## Thickness of a film with (11-20) faces as a means of setting the band gap of AlAgS2 (P3m1)

At what thickness of a film with (11-20) faces does the band gap of AlAgS2 (P3m1) reach 0.866 eV, within 0.040 eV? We answer this with PBE calculations in CP2K. Prior to these calculations, the structures were relaxed with PBEsol. Runs are limited to 5.2, 8.7, 12.2 and 15.7 Å, and no intermediate settings are available.

The first run, at 8.7 Å, gives 1.458 eV. The value exceeds the target. Since one run alone does not indicate the direction, we try 15.7 Å next and obtain 1.587 eV. Reversing direction after a step that went the wrong way, we run at 5.2 Å and find 0.869 eV. This lies within the tolerance, and the search is complete after three runs in total.